Searching crystals of space group P6_3mc that contain tellurium for a wanted density

Goal: a density of 3.70 g/cm³, within 0.10 g/cm³, among 12 crystals of space group P6_3mc that contain tellurium. The density comes from PET-OMat-S calculations in UPET 0.3.1, one candidate at a time. The mean atomic mass of each candidate is already known and is listed below.

```
candidate  mean atomic mass (u)
Cd4Te3Se                  113.9
Cd4TeSe3                  101.8
HgZnTe2                   130.3
CuTe                       95.6
ZnPbTe2                   131.9
Zn2TeS                     72.6
Cd2TeS                     96.1
ZnSnTe2                   109.8
MgTe                       76.0
ZnTe                       96.5
K6ZnTe4                    73.7
ZnCdTe2                   108.2
```

For crystals of space group P6_3mc that contain tellurium, earlier results suggest that a higher mean atomic mass mostly goes with a higher density, and the choice of candidates follows this.

1. First candidate: ZnSnTe2, with a density of 4.90 g/cm³.
2. Above target. The next choice is CuTe, with a lower mean atomic mass of 95.6 u, giving 6.24 g/cm³.
3. CuTe does not follow the rule of thumb: its result moved away from the target. So mean atomic mass is not the whole story. The search goes on. Since the value is too high, a lower mean atomic mass is needed. K6ZnTe4 has 73.7 u and gives 3.04 g/cm³.
4. The last two results, on a straight line, call for a mean atomic mass near 78.2 u. MgTe comes closest with 76.0 u and gives 3.65 g/cm³.

The search is complete after four runs, since this crystal is the one that was looked for.